The aim is to find the pressure at which the density of Hf2Ta3C5 (R-3m) reaches 13.966 g/cm³, within 0.010 g/cm³, using PET-MAD-S 1.6 calculations in UPET. At present, the calculations can be carried out at 0, 1.5, 3 and 4.5 GPa only.

A first run at 3 GPa comes out at 13.889 g/cm³. Our value at this stage is too low, and pressure raises the density. The next setting is therefore 4.5 GPa, with a result of 13.968 g/cm³.

Here the result falls within the tolerance around the target 13.966 g/cm³, and the search ends. For exactly 13.966 g/cm³, the interpolated setting is about 4.46 GPa.